In this example, the question is which of 13 crystals that contain tin has a minimum direct gap of 1.02 eV, within 0.06 eV. We calculate the minimum direct gap for one candidate at a time, using r2SCAN in VASP 6.6.1. Before these calculations, the crystal structures had been relaxed with r2SCAN+rVV10. To guide the choice, the table below gives the known mean atomic mass for every candidate.

\begin{tabular}{lrr}
\hline
candidate & structure & mean atomic mass (u) \\
\hline
MgSnS2 & P4/nmm & 51.8 \\
SnBiSbTe4 & C2/m & 137.1 \\
Sn2OF2 & C2/m & 58.3 \\
TaSn2BiO6 & Pmm2 & 72.3 \\
Ge3Sn5O8 & P4mm & 58.7 \\
MgCd2Sn3O6 & P4mm & 58.4 \\
Ge2Sn2Se3S & Pm & 81.5 \\
Sn2TeSe & Pmn2\_1 & 111.0 \\
GeSnSb4Te8 & C2/m & 121.4 \\
ZnSnSe2 & P-6m2 & 85.5 \\
SnS2 & P6\_3mc & 60.9 \\
SnPbSe2 & Amm2 & 121.0 \\
Zn2GeSn3O6 & P4mm & 54.6 \\
\hline
\end{tabular}

Earlier results for crystals that contain tin show that those with a higher mean atomic mass mostly have a smaller minimum direct gap. We can use this to guide the choice. We begin with Zn2GeSn3O6. Its calculated minimum direct gap is 1.78 eV. That is too high, so next is a crystal with a higher mean atomic mass: ZnSnSe2, at 85.5 u. It gives 0.77 eV. Using a straight line through the two latest results, the estimate is a mean atomic mass of about 77.9 u. Of the candidates left, Ge2Sn2Se3S (81.5 u) is closest, and its result is 0.98 eV. That value is close enough to the target of 1.02 eV, and this crystal is the one the search was after. It took three runs.